This search looks for a crystal with a minimum optical phonon frequency of 128 cm⁻¹, within 4 cm⁻¹, among 10 crystals of space group Cmcm that contain oxygen. Each candidate in turn gets a PET-OMAD-S calculation in UPET 0.3.1. From earlier calculations, the volume per atom of every candidate is already known:

| candidate | volume per atom (Å³) |
|---|---|
| VGaO4 | 11.5 |
| SrBiIO2 | 22.5 |
| CdSO4 | 13.2 |
| MgSO4 | 11.1 |
| VInO4 | 13.6 |
| ScVO4 | 12.9 |
| VAlO4 | 10.8 |
| Ag2SiO3 | 14.2 |
| LiTaO3 | 13.9 |
| Li2CrO4 | 10.6 |

The choice follows a trend in earlier results for crystals of space group Cmcm that contain oxygen: where the volume per atom is larger, the minimum optical phonon frequency is mostly lower.

First, we calculate LiTaO3 and obtain 81 cm⁻¹. This is too low, so the next candidate has a smaller volume per atom: VAlO4, at 10.8 Å³. It gives 192 cm⁻¹. We next calculate ScVO4, whose volume per atom of 12.9 Å³ lies nearest to the estimate of about 12.6 Å³ from a straight line through the last two results. It gives 129 cm⁻¹. That identifies the crystal in question, which ends the search after three runs.